# Crystals of space group Pm that contain nitrogen with a desired band gap

The target is a band gap of 0.44 eV within 0.10 eV. Candidates are 9 crystals of space group Pm that contain nitrogen, calculated successively with PBE in VASP 6.6.1. The calculations use structures previously relaxed with PBEsol. Each candidate's mean atomic mass is available beforehand:

```
candidate  mean atomic mass (u)
Sc2GaBN4                  28.31
Y2GaBN4                   39.30
Al5B3N8                   17.46
Al5In3N8                  36.96
Al5Ga3N8                  28.51
AlIn2SbN2                 67.73
Zr4Nb2CN5                 52.73
HfGe2N4                   54.25
HfSi4PbN8                 43.58
```

Earlier results show that crystals of space group Pm that contain nitrogen with a higher mean atomic mass mostly have a smaller band gap. The selection follows this trend.

First, Al5B3N8 is calculated: 3.86 eV. Too high. A higher mean atomic mass is needed, so Zr4Nb2CN5 (mean atomic mass 52.73 u) is calculated, giving 0.00 eV. A linear estimate places the target near a mean atomic mass of 48.71 u. The closest remaining candidate, HfSi4PbN8 at 43.58 u, yields 1.06 eV. The search ends without a match. The results so far and the guiding rule place the wanted mean atomic mass between 43.58 u and 52.73 u, but no untried candidate falls in this interval. The closest result is that of Zr4Nb2CN5, at 0.00 eV.